This section seeks the share of Ga replaced by Sc at which AlGa3In2N6 (Cm) attains a lattice parameter a of 12.3317 Å, to within 0.0030 Å, using PBE as implemented in CP2K. Calculations are available only at 0, 33.3, 66.7 and 100 %, so the answer can be given only in terms of these settings.

The first run, at 100 %, gives 12.3972 Å. The opening run used a setting at the limit of the range, and its value turned out to be too high. This left only one side of the range open, so the search moved on to 66.7 %, where the value was 12.3901 Å.

Since the step moved towards the target but did not reach it, the next run goes further in the same direction, to 0 %, and returns 12.3309 Å. The target is met at 0 %, where the value comes to 12.3309 Å, and three runs were needed in all. If one interpolates between the runs, exactly 12.3317 Å is expected at about 0.9 %.

All of the calculations mentioned in this section are gathered in the following table, which preserves the order in which they were made.

| share replaced (%) | a (Å) |
|---|---|
| 100 | 12.3972 |
| 66.7 | 12.3901 |
| 0 | 12.3309 |